For Si3Ge6SnPb2 (P31m), the question was at which biaxial strain in the (0001) plane its mean nearest-neighbour distance would equal 2.4890 Å, within 0.0010 Å. It was answered with r2SCAN calculations run in the unnamed code. No runs were possible at settings other than -2.4, -1.6, -0.8 and 0 %.

A first run was made at 0 %, giving 2.5162 Å. The last value was too high. The next setting, -0.8 %, was taken from the side indicated by the fact that stretching a crystal usually moves its atoms apart, and the run gave 2.5077 Å. A straight line through the last two runs reached the target at about -2.56 %. The nearest available setting was -2.4 %, which gave 2.4894 Å. Since this lay within the tolerance, the search was complete.